# A target minimum direct gap among crystals that contain aluminium

Target: a minimum direct gap of 5.5 eV, within 0.1 eV. Candidates: 9 crystals that contain aluminium. Each is calculated in turn with HSE06@PBE in GPAW 26.7.0. The structures used here are r2SCAN relaxations. For every candidate the mean atomic mass is known in advance:

<table>
<tr><th>candidate</th><th>structure</th><th>mean atomic mass (u)</th></tr>
<tr><td>AlInO3</td><td>R3c</td><td>38.0</td></tr>
<tr><td>Al2GaBAs4</td><td>Cm</td><td>54.3</td></tr>
<tr><td>LaAl2BiO6</td><td>Imm2</td><td>49.8</td></tr>
<tr><td>YAlGa2N4</td><td>I-4</td><td>38.9</td></tr>
<tr><td>LaLuAl2O6</td><td>P-3m1</td><td>46.4</td></tr>
<tr><td>SrLaAlO4</td><td>I4mm</td><td>45.4</td></tr>
<tr><td>Al4GaAs5</td><td>Cm</td><td>55.2</td></tr>
<tr><td>Al2InAs2P</td><td>I-4m2</td><td>58.3</td></tr>
<tr><td>Al2GaN3</td><td>P-3m1</td><td>27.6</td></tr>
</table>

For crystals that contain aluminium, earlier results link a higher mean atomic mass to a smaller minimum direct gap in most cases, which helps pick the next candidate.

Al4GaAs5 comes first. Its minimum direct gap is 2.4 eV. Below the target. AlInO3 has a lower mean atomic mass, 38.0 u, and gives 4.0 eV. That is too low, so the next candidate has a lower mean atomic mass: Al2GaN3, at 27.6 u. It gives 5.5 eV. This crystal meets the target of 5.5 eV, and the search ends after three runs.